GaAu (C2): mean nearest-neighbour distance against share of Au replaced by Pt

For GaAu (C2), the mean nearest-neighbour distance depends on the share of Au replaced by Pt. Using PBEsol in GPAW, we search for the share of Au replaced by Pt that gives 2.5670 Å, within 0.0010 Å. Consider only 0, 33.3, 66.7 and 100 %, since runs at any other setting are not possible here.

A first calculation at 66.7 % gives 2.5701 Å.

The value is above the target, and a single point gives no direction. We therefore try 100 %, which gives 2.5673 Å. The result is within the tolerance of the target value, so no further run is needed. The search took two runs.